We look for the biaxial strain in the (001) plane at which BaCaTi2O6 (P4/mmm) has a minimum direct gap of 2.06 eV. A deviation of up to 0.01 eV is accepted. The calculations use PBE in SIESTA 5.4.2. The crystal structures had been relaxed beforehand with a different method, PBEsol. The only settings that can be computed are -0.75, 0, +0.75 and +1.5 %.

We begin with a run at -0.75 %. This gives 2.16 eV. With the starting setting at the edge of what is available and its result above the target, the search can only proceed in one direction. It moves to +0.75 %, where the calculation returns 2.06 eV. This value is close enough to 2.06 eV. The search ends after two runs.